We search 9 crystals that contain nickel for a density of states near the Fermi level of 1.1 states/eV per atom, within 0.1 states/eV per atom, calculating one candidate at a time with rSCAN in Quantum ESPRESSO. Before these calculations, we relax the crystal structures with PBE. The mean atomic mass is known for all candidates. The table collects it.

```
candidate    structure  mean atomic mass (u)
CoNi2Pt2Si4       P3m1                 75.42
AlNi3C           Pm-3m                 43.01
FeNiPdPt          Pmmm                104.01
NiPd         CsCl type                 82.56
CoNi2RuB4           Pm                 40.08
ZnNi            P4/mmm                 62.04
NiRu              P3m1                 79.88
CoNi3Si4            Pm                 43.42
HfNi2Si2        I4/mmm                 70.41
```

Earlier results for crystals that contain nickel show that those with a higher mean atomic mass mostly have a higher density of states near the Fermi level. We use this to guide the choice.

We begin the search with AlNi3C and obtain 0.4 states/eV per atom. The value is too low. Next comes NiPd, whose mean atomic mass of 82.56 u is higher, and it gives 1.1 states/eV per atom. So this is the crystal we want. The search takes two runs in total.